Search among crystals of four elements for a target effective hole mass

We look for a crystal among 12 crystals of four elements with an effective hole mass of 0.71 mₑ, to within 0.09 mₑ. Each run covers one candidate, with LDA in SIESTA. Relaxation of the structures was done earlier, with r2SCAN. For each candidate, the minimum direct gap from earlier calculations is listed below.

| candidate | structure | minimum direct gap (eV) |
|---|---|---|
| SiGe2SnO8 | Cmmm | 1.63 |
| Zn2Pb2SeS3 | P3m1 | 1.11 |
| Mg2Zn2SeS3 | P3m1 | 1.88 |
| HfGeN2O | Cc | 3.41 |
| MgZn2Cd2Te5 | R3m | 0.72 |
| Sc2AlBiO6 | R3 | 2.58 |
| Sc4ZnCdO8 | F-43m | 2.96 |
| Ti3SnPb2O9 | P4/mmm | 1.33 |
| ZrHfTi2O8 | P2 | 2.66 |
| GaBiTeS2 | Imm2 | 1.17 |
| Al4CdAs4Te | R3m | 0.65 |
| CaHf2PbO6 | Amm2 | 3.35 |

Earlier results show that for crystals of four elements the minimum direct gap and the effective hole mass mostly rise together: a larger minimum direct gap, a larger effective hole mass. The choice follows this rule.

1. The first candidate is HfGeN2O, with an effective hole mass of 2.71 mₑ.
2. The result is above the target, so the next candidate has a smaller minimum direct gap. GaBiTeS2, at 1.17 eV, gives 1.31 mₑ.
3. Too high. We move to a smaller minimum direct gap and take Al4CdAs4Te (0.65 eV), which gives 0.31 mₑ.
4. The last two results, joined by a straight line, point to a minimum direct gap near 0.86 eV. Among those left, MgZn2Cd2Te5 at 0.72 eV is closest, and it gives 0.21 mₑ.
5. MgZn2Cd2Te5 goes against the expected trend and lands further from the target, so more than minimum direct gap matters here. The search continues. Since the value is too low, we pick Zn2Pb2SeS3, whose minimum direct gap is larger at 1.11 eV. The result is 0.72 mₑ.

This crystal is therefore the one looked for. Search complete after five runs.